Finding a crystal with a chosen Young's modulus among crystals of space group R3m

Search over 12 crystals of space group R3m for a Young's modulus of 96 GPa, within 10 GPa. One PET-OMat-S calculation per candidate, run in UPET.

The table lists the volume per atom of each candidate, taken from earlier calculations.

| candidate | volume per atom (Å³) |
|---|---|
| HfTi3C3N | 10.661 |
| Al2In3Sb4N | 29.733 |
| AlBP2 | 16.171 |
| Ga5As4N | 21.325 |
| Mg4SnTeSe4 | 23.355 |
| CsRb3Au7Sn2 | 32.132 |
| Sc3AlInN5 | 11.213 |
| Ti4CrFe2Ni | 13.201 |
| BaZrPCl | 25.810 |
| ScAlIn2N4 | 11.503 |
| Al2GaIn2As5 | 25.944 |
| HfNb4C2N3 | 11.410 |

In earlier results for crystals of space group R3m, volume per atom and Young's modulus mostly move in opposite directions: a larger volume per atom goes with a lower Young's modulus. The next candidate is chosen on that basis. First candidate: ScAlIn2N4, Young's modulus 264 GPa. The result is too high. Moving to a larger volume per atom, Ga5As4N at 21.325 Å³ gives 81 GPa. The result is too low. Moving to a smaller volume per atom, AlBP2 at 16.171 Å³ gives 170 GPa. After three runs, no crystal was found. The search rule and the results point to a volume per atom from 16.171 Å³ to 21.325 Å³. No remaining candidate lies in that window. Closest so far: Ga5As4N, with 81 GPa.